Exercise: matching an electron affinity within a set of films that contain selenium

Using SIESTA 5.4.2 and WC, the electron affinity of 8 films that contain selenium is calculated candidate by candidate until one reaches 3.182 eV within 0.060 eV. All geometries come from an earlier relaxation with PBE.

The band gap of each candidate is known from earlier calculations and is listed in the table below.

| candidate | crystal structure | film | band gap (eV) |
|---|---|---|---|
| PbSe(110) | rock salt | 8.8 Å | 1.1 |
| Y2Si2SeO6(110) | – | 11 Å, Se at the surface | 3.9 |
| AgSnTeSe(11-20) | R3m | 8.4 Å | 0.2 |
| PdSeS(100) | Pca2_1 | 8.8 Å | 0.6 |
| Pb3SeS2(100) | Imm2 | 4.3 Å | 1.7 |
| Mg3HgSeS3(11-20) | P3m1 | 4.1 Å | 2.7 |
| SiSe2(110) | I-42d | 8.5 Å | 1.9 |
| Sn2Pb3SeS4(11-20) | R3m | 8.5 Å | 1.1 |

For films that contain selenium, a larger band gap mostly goes with a smaller electron affinity, as earlier results show. We use this to choose.

A first calculation on PbSe(110) returns 3.481 eV. Too high, then. Next is Pb3SeS2(100), whose band gap of 1.7 eV is larger, and it yields 3.163 eV. Here we have found the crystal in question, and no further run is needed.